Problem: from 10 crystals of space group P2_1/c, find a crystal with a mean nearest-neighbour distance of 2.1573 Å (tolerance 0.0200 Å). The mean nearest-neighbour distance is computed with PBE in CP2K for one candidate at a time.

For all candidates the mean atomic mass is known in advance:

```
candidate	mean atomic mass (u)
GeSnN2	55
CdGeN2	53
IrP2	85
RhSi	65
CuF2	34
TaRuS4	68
K3GaSe3	61
SrSiN2	36
ZrS2	52
CaLa2NbO6	51
```

Earlier results for crystals of space group P2_1/c show that those with a higher mean atomic mass mostly have a larger mean nearest-neighbour distance. This guides the choice of candidates.

We start with SrSiN2, which gives 1.9636 Å.

Since the value falls short of the target, we turn to a crystal with a higher mean atomic mass, CaLa2NbO6 (51 u). Its result is 2.1594 Å.

Its result lies within the tolerance, so this is the crystal that was looked for.